Objective: identify which of 10 films with (11-20) faces has a surface energy of 1.42 J/m², within 0.09 J/m². The surface energy is calculated for one candidate at a time with LDA in the unnamed code. Earlier calculations give the following values of mean nearest-neighbour distance for the candidates.

\begin{tabular}{lrrr}
\hline
candidate & crystal structure & film & mean nearest-neighbour distance (Å) \\
\hline
AlGaBiAs(11-20) & R3m & 10.5 Å & 2.5027 \\
MoSiC2(11-20) & P6\_3mc & 7.7 Å & 1.8727 \\
NaFeO2(11-20) & R-3m & 8.6 Å & 1.9483 \\
Y2ScInN4(11-20) & R-3m & 6.7 Å & 2.1348 \\
CdSnTe2(11-20) & R-3m & 8.6 Å & 2.8351 \\
TiTaNbC3(11-20) & P3m1 & 7.7 Å & 2.0979 \\
Si3Ge3Sn2C2(11-20) & R3m & 5.6 Å & 2.1248 \\
LaYO3(11-20) & P-3m1 & 5.6 Å & 2.2109 \\
YTaC2(11-20) & R-3m & 6.5 Å & 2.1268 \\
MgCdS2(11-20) & P3m1 & 6.0 Å & 2.3938 \\
\hline
\end{tabular}

Among films with (11-20) faces, a larger mean nearest-neighbour distance has mostly gone with a lower surface energy in earlier results. The next candidate is chosen on this basis.

1. Candidate 1: MgCdS2(11-20). Calculated surface energy: 0.62 J/m².
2. Below target. Selecting a smaller mean nearest-neighbour distance: LaYO3(11-20), mean nearest-neighbour distance 2.2109 Å, result 1.46 J/m².

This crystal meets the criterion, which concludes the search.